The band gap of AlBN2 (R3m) should come to 5.041 eV, within 0.006 eV. The biaxial strain in the (11-20) plane that achieves this is sought with PBE0@PBE in GPAW. Structures come from an earlier relaxation with PBEsol. The available settings are -3, -2, -1 and 0 %, and nothing in between can be run.

A first calculation at 0 % returns 5.086 eV. Already at an end of the range, the first run gave a value that is too high. That leaves settings on one side only. Next is -1 %, which gives 5.080 eV.

That step moved toward the target, not far enough. A run at -2 % yields 5.040 eV. Here the search ends, since the result is within the tolerance.